For TaNbCo4 (P-6m2), the biaxial strain in the (0001) plane is sought at which the strain normal to the plane equals 0.7 % to within 0.1 %. The calculations use PET-OMat-S in UPET. The available settings are limited to -1.6, -0.8, +0.8 and +1.6 %, and no runs can be made at other values.

The first run, at +1.6 %, gives -1.1 %.

As a crystal that is stretched in a plane usually gets thinner across it, and the present result is too low, the setting +0.8 % lies on the appropriate side. Its run gives -0.6 %.

A straight line through the last two runs reaches the target at about -1.28 %. The nearest setting available is -1.6 %, which gives 1.2 %.

Drawing a straight line through the last two results places the target at about -0.93 %. The run is made at -0.8 %, the nearest setting, and gives 0.6 %.

The result lies within the tolerance of the target value, so the search is complete after four runs.